The goal is the pressure that brings the density of MgZnO2 (R3m) to 4.309 g/cm³, with a tolerance of 0.010 g/cm³. The runs use PBEsol in VASP. The available runs cover 0, 2, 4, 6 and 8 GPa and no other settings.

We start at 4 GPa and obtain 4.376 g/cm³.

Because pressure raises the density, a result that is too high points to 2 GPa as the next setting. That run gives 4.316 g/cm³.

That is within the tolerance, which ends the search after two runs.